At which share of S replaced by Se does the lattice parameter a of AgGaS2 (I-42d) come to 5.72 Å? We accept results within 0.01 Å. The calculations use PBEsol in VASP. The runs are limited to 0, 25, 75 and 100 %.

At 100 %, the first run gives 5.92 Å. The search started at one end of the range, and the result was too high. That leaves only the settings on one side. I chose 25 % for the next run. The result was 5.72 Å. This meets the target. The setting is 25 %, and the value is 5.72 Å. The search took two runs.